Which of these 10 crystals of two elements has a band gap of 1.52 eV, within 0.09 eV? We calculate the band gap with BLYP in VASP 6.6.1, one candidate at a time. The following table gives the mean nearest-neighbour distance for each candidate, as obtained in earlier calculations.

| candidate | mean nearest-neighbour distance (Å) |
|---|---|
| GaP (wurtzite) | 2.423 |
| TaB (Cmcm) | 2.165 |
| BP (wurtzite) | 1.984 |
| YSe (zinc blende) | 2.811 |
| AlP (wurtzite) | 2.407 |
| NbMo5 (P4/mmm) | 2.785 |
| TaC (rock salt) | 2.266 |
| CuPt (R-3m) | 2.726 |
| SiO2 (fluorite) | 2.002 |
| MgO (R-3m) | 2.134 |

Among crystals of two elements, a larger mean nearest-neighbour distance has mostly gone with a smaller band gap in earlier results. This tells us where to look first.

We begin with TaB, which gives 0.00 eV. Since we are below the target, we move to a smaller mean nearest-neighbour distance. The candidate is BP (1.984 Å), and it gives 1.55 eV. This crystal is the one we were looking for, since its result lies within the tolerance of the target.